The goal is an ionisation energy of 6.258 eV, within 0.040 eV. The candidates are 12 films that contain sulfur. We calculate them one after the other with HSEsol, using VASP 6.6.1. Structure relaxation was a separate step. It used another method, PBE. The table below shows the band gap for each candidate. These values come from earlier calculations.

```
candidate       crystal structure    film  band gap (eV)
Rh2S3(0001)                  R-3c   7.9 Å           0.77
Cu2SnS3(010)                   Cc   5.8 Å           0.87
Hg2SeS(11-20)                P3m1   6.5 Å           1.89
CaMgS2(10-10)                R-3m   4.5 Å           3.12
In2TeS(100)                Pmn2_1   6.4 Å           0.89
Cd2SeS(11-20)                P3m1   8.6 Å           2.54
MgZnSeS(11-20)               P3m1   4.1 Å           4.07
AlCuS2(110)                 I-42d   7.6 Å           2.92
ZnS(10-10)                 P6_3mc  16.7 Å           2.86
PdPtS2(100)                  P2/m   9.2 Å           1.11
AgBiS(010)                   Pnma   4.4 Å           0.85
AuPS4(100)                    I-4   9.8 Å           1.38
```

This rule holds for films that contain sulfur in earlier results: if the band gap is larger, the ionisation energy is mostly higher too. It guides the search.

The search begins with AgBiS(010), which gives 5.499 eV. This falls short. We try Cd2SeS(11-20), with a larger band gap of 2.54 eV. It gives 6.651 eV. From the last two points, a straight line suggests a band gap near 1.96 eV. We take Hg2SeS(11-20), which has 1.89 eV. The result is 6.349 eV. A linear estimate from the last two results gives a band gap of about 1.69 eV. Among the crystals left, AuPS4(100) is nearest, at 1.38 eV. It gives 6.593 eV. Against the rule of thumb, AuPS4(100) moves us away from the target. The band gap is clearly not all that counts. The search continues. Because the result is too high, a candidate with a smaller band gap followed, namely Cu2SnS3(010) with 0.87 eV. The calculated value is 5.675 eV. We draw a straight line through the last two results. It points to a band gap of about 1.19 eV. The closest remaining crystal is PdPtS2(100) (1.11 eV). Its result is 6.241 eV. So this crystal is the one we wanted. We stop.